### Selecting a crystal from crystals of space group I-4m2 that contain platinum by its elastic constant C13

The question in this part is which of 8 crystals of space group I-4m2 that contain platinum has an elastic constant C13 of 159 GPa, within 2 GPa, where the elastic constant C13 is calculated for one candidate at a time with PBEsol in the unnamed code.

From earlier calculations, the formation energy is available for every candidate, as shown in the following table.

```
candidate  formation energy (eV/atom)
ZrPtRuSi2                     -0.9171
HfPtRuSi2                     -0.8321
AlCuPt2                       -0.5457
Cu2AgPt                        0.0049
PdPtGe                        -0.4522
Cu2PtRh                        0.0090
AlCu2Pt                       -0.4864
TiPtRuSi2                     -0.6706
```

Since earlier results for crystals of space group I-4m2 that contain platinum show that a higher formation energy generally comes with a higher elastic constant C13, this was used as a guide in the search.

The first calculation was done for TiPtRuSi2, and the result is 133 GPa. This is too low, so the next candidate should have a higher formation energy: PdPtGe, with a formation energy of -0.4522 eV/atom, which gives 161 GPa. Since this result lies within the tolerance, this crystal is the one being looked for, and the search was complete after two runs.